## Crystals that contain antimony selected by density

Calculations with rev-vdW-DF2 in VASP 6.6.1, carried out for one candidate at a time, are used to find which of 10 crystals that contain antimony has a density of 6.210 g/cm³ within 0.100 g/cm³.

Already known for all candidates is the mean atomic mass, shown in the table below.

| candidate | structure | mean atomic mass (u) |
|---|---|---|
| Ge2Sb4Te7Se | Pm | 115 |
| Mn2SbCl | P4mm | 67 |
| In2BiSbTe6 | Pm | 133 |
| Sn2Sb2Te4S | P-3m1 | 114 |
| CoSbS3 | P4mm | 55 |
| ScGe2SbS5 | P3m1 | 52 |
| HgSbAs | P3m1 | 132 |
| GeBi3SbS7 | P3m1 | 87 |
| Pb4Sb2Te2S5 | R-3m | 114 |
| Ga3B3Sb2N4 | P-6m2 | 45 |

For crystals that contain antimony, previous results show a higher density in most cases where the mean atomic mass is higher. This relation directs the search.

For the first candidate, Mn2SbCl, the calculation gives 4.952 g/cm³. This is too low, so a crystal with a higher mean atomic mass is taken next: Sn2Sb2Te4S, whose mean atomic mass is 114 u. It gives 6.144 g/cm³. The result matches the target of 6.210 g/cm³ within the tolerance, so this is the crystal that was looked for.